Selecting from crystals that contain molybdenum by formation energy

The question is which of 12 crystals that contain molybdenum has a formation energy of −1.356 eV/atom within 0.070 eV/atom. To answer it, we calculate the formation energy with PBEsol in CP2K 2026.2, taking the candidates one by one. Before starting, we list the mean nearest-neighbour distance of each candidate, which is known from earlier calculations.

```
candidate,structure,mean nearest-neighbour distance (Å)
TaMoSi2,R-3m,2.505
Ru3Mo5,C2/m,2.600
TaMoCN,Pmm2,2.188
W3Mo,Ama2,2.584
TaNbMo2,P4/mmm,2.773
Na4WMoO8,F-43m,1.957
WMo,R-3m,2.706
TaCo2Mo,Cmmm,2.619
HfTa2NbMo4,P4/mmm,2.776
AgMo,Cmmm,2.641
TiTaCo9Mo,P4mm,2.487
Hf2MoCN2,P3m1,2.182
```

Within crystals that contain molybdenum, earlier results show that a higher formation energy is mostly found together with a larger mean nearest-neighbour distance, and we let this guide the choice. Our first choice is W3Mo, for which we obtain 0.100 eV/atom. This is too high, so a crystal with a smaller mean nearest-neighbour distance is chosen next: TaMoCN, with a mean nearest-neighbour distance of 2.188 Å. It gives −0.760 eV/atom. As the last result is too high, we pick Na4WMoO8, whose mean nearest-neighbour distance of 1.957 Å is smaller, and find −2.147 eV/atom. A linear estimate from the last two results places the target near a mean nearest-neighbour distance of 2.089 Å. Among those left, Hf2MoCN2 comes closest with 2.182 Å, and the calculation gives −1.326 eV/atom. For Hf2MoCN2 we obtain −1.326 eV/atom, which meets the target of −1.356 eV/atom, and we stop after four runs.